Calculations with PBE in VASP 6.6.1 serve to find the biaxial strain in the (001) plane at which the volume per atom of Cd2SeS (P-4m2) equals 27.782 Å³ within 0.020 Å³. Calculations are available only at -0.75, 0, +0.75 and +1.5 %.

The search starts at 0 %, which gives 27.901 Å³.

The value so far is too high. Since stretching a crystal usually gives it more volume, the next setting is -0.75 %, which gives 27.772 Å³. The search thus ends after two runs, the target of 27.782 Å³ being met within the tolerance.